The target is a density of 5.73 g/cm³ for GeSnSe2 (Pmc2_1), within 0.01 g/cm³. To find the biaxial strain in the (001) plane that gives it, runs with rev-vdW-DF2 in VASP were made. For this search, the permitted settings are -1.5, -0.75, 0, +0.75 and +1.5 % and no others.

A first run at -0.75 % results in 5.80 g/cm³. It is known that stretching a crystal usually lowers its density. As the current value is too high, the next setting is +0.75 %, and it gives 5.66 g/cm³. According to a straight line through the last two runs, about 0.00 % should meet the target. The run at 0 %, the closest setting, gives 5.73 g/cm³. With 5.73 g/cm³ at 0 %, the target of 5.73 g/cm³ is met after three runs.